## Finding the biaxial strain in the (0001) plane that gives AlBSb2 (R3m) a target mean nearest-neighbour distance

For AlBSb2 (R3m), we search for the biaxial strain in the (0001) plane that gives a mean nearest-neighbour distance of 2.3979 Å within 0.0009 Å, using PET-MAD-S 1.6 in UPET. A run is possible at 0, +0.75, +1.5 and +2.25 %, and at no setting in between or beyond.

A first run at +1.5 % returns 2.4042 Å. So far the result is too high. Because stretching a crystal usually moves its atoms apart, the next run uses +0.75 % and obtains 2.3981 Å. The target, 2.3979 Å, is reached within the tolerance, and the search stops.